Here the aim is to adjust the biaxial strain in the (0001) plane until the in-plane stress of C (P6_3/mmc) comes within 3.00 GPa of 21.20 GPa. Each run is a calculation with LCBOP in LAMMPS 22 Jul 2025. The calculations can be carried out only at the following settings: -2, -1, +1 and +2 %.

At -1 %, the calculated value is -13.53 GPa. Our result is too low, and we use what is known to decide the next step. As more stretching needs more tensile stress, the appropriate setting is +1 %. With it we obtain 11.96 GPa.

Assuming a straight line through the two most recent points, we expect the target at about +1.7 %. The run at +2 %, the nearest available setting, gives 22.97 GPa. With this result the target is met within the tolerance. In total the search required three runs.

The following table summarizes the runs discussed so far, arranged in the sequence in which they were performed.

\begin{tabular}{lr}
\hline
strain (\%) & in-plane stress (GPa) \\
\hline
-1 & -13.53 \\
1 & 11.96 \\
2 & 22.97 \\
\hline
\end{tabular}